Finding the share of C replaced by Si that gives C (diamond) its target lattice parameter a

The question for C (diamond) is at which share of C replaced by Si its lattice parameter a reaches 4.39 Å, within 0.09 Å. We are answering it with r2SCAN calculations in VASP. Runs are only possible at 0, 50, 87.5 and 100 %.

We started at 0 % and got 3.56 Å. A value that is too low from the very end of the range narrows things down to one side. Our next run therefore used 50 %, and it returned 4.36 Å. With that inside the tolerance, we can stop. The search used two runs altogether.